The aim is to find the strain along [0001] under uniaxial stress at which the band gap of InSe (P-6m2) equals 1.01 eV to within 0.01 eV. Calculations were performed with r2SCAN in GPAW. Atomic positions and cell parameters were taken from earlier relaxations with HSE06+D3. The computed settings are restricted to 0, +0.8, +1.6 and +2.4 %.

The initial calculation at +2.4 % yields 1.03 eV.
A value that is too high at the very end of the range leaves only the settings on one side to be tried, and the search accordingly moved to +1.6 %, where the result was 0.97 eV.
Neither +1.6 % nor +2.4 %, which are neighbouring settings, gives a result within the tolerance of the target, although the target of 1.01 eV lies between their results. The closer of the two is +2.4 %, at 1.03 eV. The target would be reached at about +2.13 % on a straight line between them.